This part of the data set looks for a crystal among 12 crystals of space group R3m whose minimum direct gap is 1.8 eV, to within 0.1 eV. Candidates are calculated one after the other with HSE06 in the unnamed plane-wave code. Structural relaxation was done in a separate, earlier step with r2SCAN, and the values here were computed on the resulting structures. For every candidate, the mean atomic mass is known in advance and is listed in the following table.

\begin{tabular}{lr}
\hline
candidate & mean atomic mass (u) \\
\hline
B7Sb2As2P3 & 40.1 \\
Al7Sb3As4 & 61.0 \\
Al3InBAs5 & 58.1 \\
Zn5Cd2Se7 & 78.9 \\
VGa3O7 & 33.8 \\
Si7Ge3 & 41.4 \\
Ga7Sb2As2P3 & 69.6 \\
AlGaIn3Sb5 & 105.0 \\
Al7Sb2As2P3 & 48.2 \\
Cd3Hg2Te5 & 137.6 \\
In7As5P2 & 88.6 \\
Cd4HgTe3Se2 & 119.1 \\
\hline
\end{tabular}

Earlier results for crystals of space group R3m show that those with a higher mean atomic mass mostly have a smaller minimum direct gap, and this guided the choice of candidates. The search begins with Cd3Hg2Te5, and the calculation gives 0.6 eV. That result is too low, so the next candidate is a crystal with a lower mean atomic mass: AlGaIn3Sb5, whose mean atomic mass is 105.0 u. It gives 0.3 eV. The result for AlGaIn3Sb5 moved away from the target, against the rule of thumb, which shows that the mean atomic mass is not all that matters. The search continues from here. To bring the value up, the search turns to Al7Sb3As4, which has a lower mean atomic mass of 61.0 u. Its result is 1.2 eV. Being below the target, this calls for a lower mean atomic mass. The next candidate is therefore Al7Sb2As2P3, whose mean atomic mass of 48.2 u leads to 1.3 eV. Since the value lies below the target, the search moves to a lower mean atomic mass and takes B7Sb2As2P3 (40.1 u), which yields 2.1 eV. The last two results, joined by a straight line, point to a mean atomic mass of about 43.1 u. Since Si7Ge3 comes nearest among those left, with 41.4 u, it is calculated next and gives 1.8 eV. This crystal is therefore the one the search was looking for, found after six runs.